# Screening films with (111) faces for a target surface energy

The aim is to find which of 9 films with (111) faces has a surface energy of 1.91 J/m², within 0.10 J/m². The surface energy is calculated with PBEsol in the unnamed plane-wave code, one candidate at a time. Earlier calculations provide the mean nearest-neighbour distance for every candidate. These values are collected in the following table.

\begin{tabular}{lrrr}
\hline
candidate & crystal structure & film & mean nearest-neighbour distance (Å) \\
\hline
Mo(111) & bcc & 4.5 Å & 2.445 \\
Th3Na(111) & Cu3Au type & 14.3 Å & 3.385 \\
TaCo3(111) & Cu3Au type & 4.1 Å & 2.419 \\
Ti3Ag(111) & Cu3Au type & 9.3 Å & 2.792 \\
AlFe3(111) & Cu3Au type & 10.4 Å & 2.485 \\
W(111) & bcc & 22.8 Å & 2.664 \\
PdTe2(111) & Pa-3 & 7.6 Å & 2.635 \\
Sn(111) & fcc & 5.6 Å & 3.194 \\
YSn3(111) & Cu3Au type & 13.4 Å & 3.138 \\
\hline
\end{tabular}

Previous work on films with (111) faces indicates that a larger mean nearest-neighbour distance usually accompanies a lower surface energy. This relation helps decide which candidate to try next. We begin with Th3Na(111), for which the calculation gives 0.93 J/m². Since the last result is too low, YSn3(111) is chosen next for its smaller mean nearest-neighbour distance of 3.138 Å. The calculation gives 0.55 J/m². Against the rule of thumb, YSn3(111) gave a value further from the target. The mean nearest-neighbour distance alone does not decide the outcome, and the search goes on. Since the last result is too low, W(111) is chosen next for its smaller mean nearest-neighbour distance of 2.664 Å. The calculation gives 3.79 J/m². The result lies above the target, so the next choice is Ti3Ag(111), with a larger mean nearest-neighbour distance of 2.792 Å. This gives 1.90 J/m². That value is close enough to the target of 1.91 J/m², so this crystal is the one sought.